## The Debye temperature of crystals of three elements and the choice of a suitable crystal

Among 10 crystals of three elements, one is sought whose Debye temperature equals 463.69 K within 20.00 K. The candidates are calculated one after the other with PBE in VASP 6.6.1. The table below lists the mean atomic mass of each candidate, which is already known.

```
candidate  structure  mean atomic mass (u)
ZnCd3S4        P-43m                    66
Sc4AlN5         C2/m                    28
Tl2WCl6        Fm-3m                    89
GaCuO2      P6_3/mmc                    41
In3As2P        I-4m2                    88
Nb4CN3         Pm-3m                    53
GaIn2As3        P3m1                    87
Sn2TeS        P4/mmm                    99
Mg3Se2S         P3m1                    44
HfMoN2         P-6m2                    76
```

The choice is guided by earlier results for crystals of three elements: where the mean atomic mass is higher, the Debye temperature mostly takes a smaller value.

1. The search begins with GaIn2As3. Its Debye temperature is calculated to be 250.98 K.
2. To raise the result, the search moves to a lower mean atomic mass: ZnCd3S4, with 66 u, gives 243.97 K.
3. For ZnCd3S4, the result moved in the wrong direction, which shows that the mean atomic mass is not the sole guide. The search is continued. To raise the result, the search moves to a lower mean atomic mass: Mg3Se2S, with 44 u, gives 280.11 K.
4. The value is too low. Taking Sc4AlN5 next, whose mean atomic mass is 28 u and thus lower, gives 882.46 K.
5. The last two results, joined by a straight line, point to a mean atomic mass of about 39 u. The nearest candidate left is GaCuO2 (41 u), which gives 459.98 K.

With 459.98 K, GaCuO2 meets the target of 463.69 K. In total, five runs were needed.